## Matching a prescribed elastic constant C12 within a set of crystals of space group Pa-3

One at a time, 10 crystals of space group Pa-3 are calculated with PBEsol in VASP until one gives an elastic constant C12 of 37 GPa within 7 GPa. As a starting point, the table below gives the formation energy of each candidate from earlier calculations.

| candidate | formation energy (eV/atom) |
|---|---|
| RuS2 | −0.71 |
| TiO2 | −2.95 |
| CdTe2 | −0.18 |
| InAs | −0.11 |
| RuO2 | −1.11 |
| FeS2 | −0.71 |
| ZnSe2 | −0.34 |
| PtSe2 | −0.24 |
| RuSe2 | −0.49 |
| IrO2 | −0.82 |

Guided by earlier results for crystals of space group Pa-3, in which a higher formation energy mostly accompanies a lower elastic constant C12, the search picks candidates accordingly.

1. First in line is RuO2, with an elastic constant C12 of 219 GPa.
2. Next is InAs, whose formation energy of −0.11 eV/atom is higher. Its result is 38 GPa.

The result matches the target of 37 GPa, so this crystal is the one sought.